**Locating the share of S replaced by Se that yields a desired formation energy for Cr3Ag2TeS6 (P-62m)**

The aim is a formation energy of -0.35 eV/atom (tolerance 0.02 eV/atom) for Cr3Ag2TeS6 (P-62m), to be reached by varying the share of S replaced by Se. Calculations use PBEsol in CP2K. No setting other than 0, 16.7, 66.7, 83.3 and 100 % can be sampled.

The first run, at 16.7 %, gives -0.52 eV/atom. With the result below the target and only one point available, a run at 0 % tests the direction. It returns -0.57 eV/atom. From a straight line through the last two runs, the target lies near 73 %. Running at the nearest setting, 66.7 %, yields -0.36 eV/atom. The result is close enough to the target of -0.35 eV/atom, so no further runs are needed.